# Picking one of the crystals that contain oxygen to match a minimum direct gap

Which of these 10 crystals that contain oxygen reaches a minimum direct gap of 5.779 eV, to within 0.100 eV? Candidates were calculated one by one, PBE+D3(BJ) in GPAW 26.7.0. All calculations use structures relaxed previously with PBEsol.

The mean atomic mass of each candidate is already known:

```
candidate    structure  mean atomic mass (u)
Cu3AuO2           R-3m                 69.93
AlCuO2        P6_3/mmc                 30.63
NaNO3             R-3c                 17.00
MgZnAl3GaO8        R3m                 26.31
Si2GeSnO8           P2                 31.29
Li2BeSiO4       C222_1                 14.37
MgZn2CdO4         Amm2                 41.43
GaInO3          I4/mcm                 46.51
GaIn3O6             Pm                 51.02
MgAlGa3CdO8        R3m                 35.78
```

The choice is guided by earlier results for crystals that contain oxygen, where a higher mean atomic mass mostly came with a smaller minimum direct gap.

The first run, for Cu3AuO2, gives 0.448 eV.

Too low, so next a crystal with a lower mean atomic mass: NaNO3 (17.00 u), which gives 3.345 eV.

That is below target. Next is Li2BeSiO4, with a lower mean atomic mass of 14.37 u. Result: 5.840 eV.

That is close enough to 5.779 eV to be within the tolerance, so this crystal is the one sought.